Tuning the band gap of MgZnO2 (P4/mmm) through the biaxial strain in the (001) plane

To see where the band gap of MgZnO2 (P4/mmm) comes to 1.35 eV within 0.01 eV, I varied the biaxial strain in the (001) plane and calculated each case with PBEsol in VASP. Of all the settings, only -0.75, 0, +0.75 and +1.5 % are open to me for runs.

I started at 0 % and got 1.52 eV. Since the value was too high and one run says nothing about the direction, I checked +0.75 % too and found 1.43 eV.

The last two runs, joined by a straight line, point to about +1.42 %. I went with +1.5 %, the closest I could do, which gave 1.35 eV. This meets the target of 1.35 eV within the tolerance, and I ended the search after three runs.